Matching a set mean nearest-neighbour distance within a group of crystals that contain lead

We search 10 crystals that contain lead for a mean nearest-neighbour distance of 2.1286 Å, within 0.0300 Å. Each candidate needs its own calculation. These use CHGNet 0.3.0+D3(BJ) in the chgnet package. The following table gives the known mean atomic mass of every candidate.

```
candidate,structure,mean atomic mass (u)
PbZrO3,Amm2,69.3
ZrTiPb2O6,P4mm,64.9
Zr2TiPb3O9,Cm,66.4
ZrAl2PbO6,I-42m,44.8
PbO,Pbcm,111.6
ZrSnPb2O6,R3m,72.0
Sr2SnPbO6,C2/m,59.7
CsPbF3,cubic perovskite,79.4
SiPbC2,R3m,64.8
ZnPbI4,P3m1,130.0
```

For crystals that contain lead, earlier results link two properties. A higher mean atomic mass mostly comes with a larger mean nearest-neighbour distance. We pick candidates with this in mind.

First comes ZrTiPb2O6. The calculated mean nearest-neighbour distance is 2.0527 Å.

We are below the target. Next is ZrSnPb2O6, with a higher mean atomic mass of 72.0 u. Its result is 2.1468 Å.

This crystal meets the tolerance. The search ends after two runs.